### Pb2SeS (R-3m): the biaxial strain in the (0001) plane for a given density

The question is which biaxial strain in the (0001) plane brings the density of Pb2SeS (R-3m) to 7.78 g/cm³ within 0.01 g/cm³. It is answered by runs with PBEsol in VASP 6.6.1. Results can be obtained at 0, +1.5, +3 and +4.5 % only.

The first run, at +1.5 %, gives 7.97 g/cm³. So far the value is too high. It is known that stretching a crystal usually lowers its density. This points to +3 % as the next setting. The result is 7.87 g/cm³. Joined by a straight line, the last two runs reach the target at about +4.4 %. So the next run is at +4.5 %, the nearest setting available. It gives 7.78 g/cm³. The result is close enough to the target. No further runs are needed.